We want to find the strain along [0001] under uniaxial stress that brings the uniaxial stress of In3Co2Au3 (P3m1) to -0.4 GPa, with a tolerance of 0.1 GPa, using rVV10 calculations in the unnamed plane-wave code. In this exercise the calculations can be carried out only at the settings -3, -1.5, +1.5 and +3 %, so the answer must be chosen from among these values.

At +3 %, the starting point, the result is 0.3 GPa. At this stage the value is too high. It is known that more stretching needs more tensile stress, and so the setting +1.5 % should bring the value closer to the target. The run gives 0.2 GPa.

Since the last step helped but fell short, we go on to -1.5 %, which gives -0.4 GPa. This is within the tolerance of the target, so the search ends here.